The task is to find the pressure at which BiFeO3 (R3c) has a lattice parameter a of 5.5049 Å, within 0.0050 Å. Calculations with r2SCAN, run in the unnamed plane-wave code, provide the answer. The available runs cover 0, 2.5, 5, 7.5 and 10 GPa and nothing in between.

The search opens at 0 GPa, where the result is 5.5775 Å.

So far the result is too high, and pressure usually shortens the lattice parameters. That points the search toward 2.5 GPa, where the value becomes 5.5498 Å.

Drawing a straight line through the last two points puts the target near 6.6 GPa. The closest setting we can use is 7.5 GPa, and it yields 5.5053 Å.

This lies close enough to the target to end the search.